### Setting the volume per atom of Ti3VC2N2 (R-3m) through control of share of Ti replaced by Zr

Calculations with MACE-MPA-0 in MACE 0.3.16 serve to establish the share of Ti replaced by Zr at which Ti3VC2N2 (R-3m) attains a volume per atom of 11.29 Å³, within 0.10 Å³. The available runs are restricted to the settings 0, 33.3, 50, 83.3 and 100 %.

Starting at 33.3 %, the calculation returns 10.34 Å³. As the value is too low and its dependence on the setting is not yet known, the next run is placed at 50 %. It gives 10.75 Å³. A straight line through the last two runs reaches the target at about 72 %. The nearest available setting is 83.3 %, which gives 11.33 Å³. The value is within the tolerance of the target, so the search stops here, after three runs in total.